For BaCuRuAs2 (I-4m2), the biaxial strain in the (001) plane is sought that gives a volume per atom of 20.72 Å³, with a tolerance of 0.01 Å³. All runs use PET-OMAD-S in UPET 0.3.1. The protocol allows calculations at 0, +0.5, +1 and +1.5 % and at no intermediate or further settings.

First setting: +0.5 %. Result: 20.65 Å³.
At this stage the result is too low, and stretching a crystal usually gives it more volume. Setting +1 % is therefore run next. It gives 20.72 Å³.
This is within the tolerance, and the search ends.